There are 10 crystals that contain silicon to choose from. We want a band gap of 4.609 eV, with a tolerance of 0.200 eV. GPAW computes one candidate at a time with PBE0@PBE. All structures had been relaxed with PBEsol before this step.

Below, each candidate appears with its known mean atomic mass.

```
candidate     structure  mean atomic mass (u)
Si3GeO8              C2                    24
Mg2SiSnN4           I-4                    31
Si3Sn             P-4m2                    51
SnSiO4           P6_3mc                    35
SiO2           P4_2/mnm                    20
Si2GeSnO8            P1                    31
Hf2SiGeO8           P-1                    49
Hf2Si3GeN8           Cm                    45
HfSi2GeSn2N8         Pm                    47
K2Si2O5          I4_1/a                    24
```

Among crystals that contain silicon, a higher mean atomic mass mostly goes with a smaller band gap. Earlier results show this. We use it to pick the next candidate.

Si3GeO8 is calculated first. Its band gap is 7.517 eV. Too high. The next candidate needs a higher mean atomic mass. We take SnSiO4 (P6_3mc), at 35 u. The result is 5.688 eV. The value is too high. We choose Hf2Si3GeN8, whose mean atomic mass is higher, at 45 u. It returns 3.651 eV. Result: no crystal found. According to the rule that guided the search, the mean atomic mass should fall between 35 u and 45 u. The untried candidates all lie outside this range. The nearest value came from Hf2Si3GeN8, with 3.651 eV. In total, three runs were made.